At which strain along [010] under uniaxial stress does the band gap of Sc2In2P3F3 (C2) come to 0.513 eV, within 0.004 eV? The question is addressed by calculations with PBEsol, carried out in SIESTA 5.4.2. The calculations start from structures previously relaxed with HSE06. Because the runs were restricted to -3, -1.5, 0, +1.5 and +3 %, intermediate settings are not considered here.

At 0 %, the initial calculation yields 0.445 eV. With the result below the target and no direction yet known, a second run at +1.5 % is needed. It gives 0.474 eV.

From a straight line through the latest two points, the target is expected at about +3.5 %. The next run therefore uses +3 %, the closest available setting, and yields 0.511 eV. That value is acceptable, and the search is complete.

In order of execution, the runs are summarized in the table below.

| strain (%) | band gap (eV) |
|---|---|
| 0 | 0.445 |
| 1.5 | 0.474 |
| 3 | 0.511 |